Our target is a density of states near the Fermi level of 0.55 states/eV per atom for HfVSe4 (single layer), within 0.01 states/eV per atom, and the setting to vary is the biaxial strain in its plane. Each run is a PBEsol calculation in VASP 6.6.1. The choice is limited, as the calculations can be carried out only at 0, +1, +2 and +4 %.

We begin at +1 %, which yields 0.47 states/eV per atom. So far the value is too low, and with a single run there is no telling which direction helps. At +2 %, the second run gives 0.49 states/eV per atom.

On a straight line through the last two points, the target falls at about +5.0 %. The closest setting we can use is +4 %, and it yields 0.55 states/eV per atom. That is within the tolerance, so the search stops here.